# On the isotropic strain required for a given volume per atom of As (I4_132)

To find the isotropic strain at which As (I4_132) has a volume per atom of 45.4 Å³ (within 2.0 Å³), I ran a series of PBEsol calculations in the unnamed code. Calculations can only be run at the following settings: -1.98, -1.81, 0 and +5.88 %.

At 0 %, the calculation gives 41.1 Å³.

At this point the result is too low. It is known that a stretched lattice has more volume per atom, so the search moves to +5.88 %. This gives 48.8 Å³.

The target of 45.4 Å³ falls between the results obtained at the neighbouring settings 0 % and +5.88 %. Neither is within the tolerance, so no setting is found. The closest result is the one for +5.88 %, namely 48.8 Å³. A linear estimate between the two points gives about +3.28 %.